Elastic constant C33 as a selection criterion for crystals that contain cadmium

Among 11 crystals that contain cadmium we look for a crystal whose elastic constant C33 is 34 GPa to within 4 GPa. Each candidate is calculated separately with r2SCAN, using VASP.

Earlier calculations have already determined the volume per atom of each candidate. These values are listed here.

| candidate | structure | volume per atom (Å³) |
|---|---|---|
| AlCdPS | R3m | 22.479 |
| Cd2SeS | I-42d | 27.121 |
| Ga2CdSnAs4 | I-42m | 25.474 |
| CdHgO2 | R-3m | 16.645 |
| HgCdSe2 | R3m | 29.299 |
| MgCd2Te3 | I-4m2 | 34.734 |
| Be2Cd3Se4S | I-4m2 | 23.047 |
| KCdBi | P4/nmm | 33.962 |
| CdPd | P4/mmm | 17.053 |
| Ga2CdSiAs4 | I-42m | 23.405 |
| HgCdSe2 | P-4m2 | 29.292 |

For crystals that contain cadmium, earlier results suggest that a larger volume per atom usually comes with a lower elastic constant C33, so the choice follows that trend.

We start with Ga2CdSnAs4, which gives 95 GPa. This is too high, so a crystal with a larger volume per atom is taken next: HgCdSe2 (R3m), with 29.299 Å³. It gives 79 GPa. The value is too high. Moving to a larger volume per atom, we calculate KCdBi, whose volume per atom is 33.962 Å³, and obtain 32 GPa. Since this value is within the tolerance of the target, the crystal is the one sought, found after three runs.